**Finding the strain along [010] under uniaxial stress that gives BaTiO3 (Amm2) the wanted density**

At which strain along [010] under uniaxial stress does BaTiO3 (Amm2) have a density of 5.672 g/cm³? We accept a deviation of 0.010 g/cm³. The calculations use PBE in GPAW. The available settings are -1.5, 0, +1.5 and +3 %. No other values can be used.

Run 1 is at 0 %. We get 5.748 g/cm³. The value so far is too high. Since stretching a crystal usually lowers its density, we move to +3 %. It gives 5.602 g/cm³. We draw a straight line through the last two results. It meets the target at about +1.6 %. We run at +1.5 %, the closest setting we have, and get 5.676 g/cm³. This lies within the tolerance. The search took three runs.